**Finding the biaxial strain in the (10-10) plane that gives YSc2N3 (P-3m1) a chosen in-plane stress**

At which biaxial strain in the (10-10) plane does the in-plane stress of YSc2N3 (P-3m1) come to 5.796 GPa? The tolerance is 0.800 GPa. To answer this, I ran PBEsol calculations in VASP 6.6.1. The calculations can only be done at -2, -1, +1 and +2 %.

The first calculation is at +2 %. The result is 8.125 GPa. So far the result is too high. Since more stretching needs more tensile stress, the next setting should be -1 %. The run with -1 % gives -4.533 GPa. Following a straight line through the last two points, the target lies near +1.4 %. The next run is therefore at +1 %. It gives 4.237 GPa. Between +1 % and +2 % there is no further setting. The target of 5.796 GPa lies between their two results. Still, both are outside the tolerance. Of the two, +1 % comes closest with 4.237 GPa. A linear estimate gives about +1.4 % for the target.